The question considered here is which of 11 crystals that contain silicon has a density of 2.6 g/cm³, within 0.1 g/cm³. The density is calculated for one candidate at a time with WC in GPAW 26.7.0. The following table gives the mean atomic mass of every candidate, which is available beforehand:

| candidate | structure | mean atomic mass (u) |
|---|---|---|
| Si3N4 | I-43d | 20.0 |
| SiO2 | P3_221 | 20.0 |
| SiGeSn2C4 | P-4m2 | 48.3 |
| ZrBeSi | P6_3/mmc | 42.8 |
| SiC | wurtzite | 20.0 |
| Fe4Co2SiGe | P-4m2 | 55.2 |
| Cu2SiS3 | Cmc2_1 | 41.9 |
| LiAgSi2B2 | P-3m1 | 32.1 |
| SiN2 | Pa-3 | 18.7 |
| CrSi2 | P6_422 | 36.1 |
| SnSiO4 | Cmmm | 35.1 |

For crystals that contain silicon, previous results indicate that the density is mostly higher where the mean atomic mass is higher. The choice of the next candidate is based on this trend.

The search begins with LiAgSi2B2. Its density is calculated to be 4.0 g/cm³.

Since the value is too high, SiO2 is calculated next, its mean atomic mass (20.0 u) being lower. The result is 2.6 g/cm³.

This crystal therefore meets the requirement, and the search ends.